# Locating a crystal with a chosen density among crystals of space group Imm2

Among 14 crystals of space group Imm2, we seek one whose density equals 4.82 g/cm³ within 0.20 g/cm³. The density is computed with PBE+D3(BJ) in VASP, for a single candidate per run. The following table gives the known mean atomic mass of the candidates.

| candidate | mean atomic mass (u) |
|---|---|
| TiAlPd4I2 | 94.29 |
| WMo3Se8 | 91.95 |
| W3MoSe8 | 106.60 |
| GeSb2O5 | 49.52 |
| VMo3S8 | 49.61 |
| Ta3SnS8 | 76.50 |
| Al4AsPN2 | 30.23 |
| Mo2SeS3 | 61.18 |
| Sb2CO5 | 41.94 |
| Mo2TeSe3 | 92.74 |
| Nb3WS8 | 59.92 |
| Mo3SnS8 | 55.25 |
| Ta3WSe8 | 113.20 |
| Nb2WMoSe8 | 91.45 |

Earlier results for crystals of space group Imm2 show that those with a higher mean atomic mass mostly have a higher density. This guides the choice of the next candidate. For Ta3SnS8, the first candidate, the density is 6.50 g/cm³. The result is above the target. We therefore choose a candidate with a lower mean atomic mass, namely VMo3S8 (49.61 u), and obtain 4.85 g/cm³. The search is complete: this is the crystal we were after, found after two runs.